Using Stillinger-Weber in LAMMPS, I search for the strain along [0001] under uniaxial stress at which the density of Cd8Te5S3 (P3m1) equals 5.62 g/cm³, within 0.01 g/cm³. The settings at which I am able to carry out runs are -1, 0, +1 and +2 %.

I start with a run at 0 % and obtain 5.59 g/cm³. My result is too low at this point. Since stretching a crystal usually lowers its density, the next setting should be -1 %. It gives 5.62 g/cm³. The result is close enough to the target, so I end the search after two runs.